Using PBEsol in GPAW, I looked for the biaxial strain in the (100) plane at which the minimum direct gap of Mg2AlCuSe4 (I-42m) equals 1.28 eV to within 0.01 eV. I could only run the calculations at -3, -1.5, 0, +1.5 and +3 %, so the answer has to come from those settings.

My first run, at 0 %, gives 1.37 eV. The result is too high, and I do not yet know which way to turn. At +1.5 %, I get 1.34 eV. By a straight line through the last two points, the target should lie around +4.5 %. At +3 %, the nearest setting, the result is 1.28 eV. This is within the tolerance, so the search is over.

The following table collects each of the runs mentioned so far, from first to last.

```
strain (%)  minimum direct gap (eV)
0                              1.37
1.5                            1.34
3                              1.28
```